# Finding the biaxial strain in its plane that gives VReS4 (single layer) a chosen mean nearest-neighbour distance

At which biaxial strain in its plane does VReS4 (single layer) reach a mean nearest-neighbour distance of 2.3314 Å, within 0.0010 Å? We answer this with AM05 calculations in SIESTA. Only the settings -2, -1, 0, +1 and +2 % are available for runs.

A first run at +2 % returns 2.3569 Å.

The value so far is too high. Since stretching a crystal usually moves its atoms apart, the next run uses +1 %, which gives 2.3490 Å.

A straight line through the last two runs reaches the target at about -1.2 %. The nearest available setting is -1 %, which gives 2.3344 Å.

Still short of the target, though in the right direction, we continue to -2 % and get 2.3279 Å.

Closest to 2.3314 Å is -1 %, with 2.3344 Å, but it still lies outside the tolerance, as does its neighbour in the pair -2 % and -1 %. The target lies between their results. Drawing a straight line between them, it would be met at about -1.5 %.